The question here is what pressure brings the density of Ge7TeSe6 (C2/m) to 5.785 g/cm³, to within 0.020 g/cm³. Calculations with MACE-MPA-0 in MACE answer it. The settings we could run are 0, 1.5, 3 and 4.5 GPa. Nothing in between was computed.

Starting at 0 GPa gives 5.659 g/cm³.

Pressure raises the density. Given that the value is too low, 3 GPa is the sensible next setting, and it gives 5.923 g/cm³.

A linear estimate gives about 1.4 GPa. The closest available setting is 1.5 GPa, with 5.794 g/cm³.

This one is inside the tolerance, and the search ends with three runs.